### Finding the biaxial strain in the (0001) plane that gives Zn2CdS3 (R3) a target mean nearest-neighbour distance

To find the biaxial strain in the (0001) plane that brings the mean nearest-neighbour distance of Zn2CdS3 (R3) to 2.3586 Å (within 0.0020 Å), I ran a series of PET-MAD-S 1.6 calculations in UPET. I can only run the calculations at -2, -1, 0, +1 and +2 %, so the answer has to come from one of those settings.

I started at 0 % and got 2.3660 Å. The result so far is too high, and stretching a crystal usually moves its atoms apart. That points to -2 %, and the run there gave 2.3500 Å.

A linear estimate from the last two runs gives roughly -0.9 %, so the next run was at -1 %, the closest I can do, with 2.3582 Å. That is within the tolerance, so I stopped there.